Which pressure gives Sc2Sn2O7 (Fd-3m) the wanted density

To find the pressure that gives Sc2Sn2O7 (Fd-3m) a density of 6.04 g/cm³ within 0.02 g/cm³, I ran PBEsol calculations in GPAW 26.7.0. The available settings for runs are 0, 3, 6 and 12 GPa, and no others.

I started at 6 GPa, which gives 5.87 g/cm³. The value so far is too low. Since pressure raises the density, the next run was 12 GPa, which gave 6.03 g/cm³. That is close enough to 6.04 g/cm³, so no further runs are needed.